**Which of the crystals of space group P6/mmm reaches the wanted elastic constant C33**

Out of 12 crystals of space group P6/mmm, one with an elastic constant C33 of 260.9 GPa is sought, within 10.0 GPa. Each candidate is calculated in turn with LDA in GPAW. Previous calculations provide the volume per atom for all candidates:

| candidate | volume per atom (Å³) |
|---|---|
| LaGa2 | 22.6 |
| ScB2 | 9.6 |
| WB2 | 8.5 |
| LuB2 | 10.6 |
| Ta | 17.5 |
| Li2Zn | 13.9 |
| Hf | 20.7 |
| LaCu2 | 19.2 |
| Ti | 15.8 |
| MgB2 | 9.2 |
| Zr | 21.4 |
| YB2 | 11.5 |

Among crystals of space group P6/mmm, a larger volume per atom mostly goes with a lower elastic constant C33, according to earlier results. The search uses this as a guide.

The first calculation, for LaGa2, gives 107.0 GPa. That is too low, so the next candidate has a smaller volume per atom: Ti, with 15.8 Å³. It gives 267.7 GPa. That settles it: this is the crystal that was looked for.